The biaxial strain in the (001) plane that gives Si (I4_1/amd) a chosen maximum zone-centre phonon frequency without LO shift

The question here is at which biaxial strain in the (001) plane the maximum zone-centre phonon frequency without LO shift of Si (I4_1/amd) reaches 362.0 cm⁻¹, within 3.0 cm⁻¹. It is answered with PET-OMAD-S calculations in UPET 0.3.1. Calculations for this entry are available only at -1, 0, +1 and +2 %.

A first calculation at 0 % returns 341.1 cm⁻¹.

The value is too low so far, and with a single data point the direction is not yet known. The second run, at +1 %, comes out at 322.5 cm⁻¹.

A linear estimate from the last two results puts the target near -1.1 %, so the next run is at -1 %, the closest setting available, and gives 360.2 cm⁻¹.

This meets the target of 362.0 cm⁻¹ within the tolerance, and the search is complete.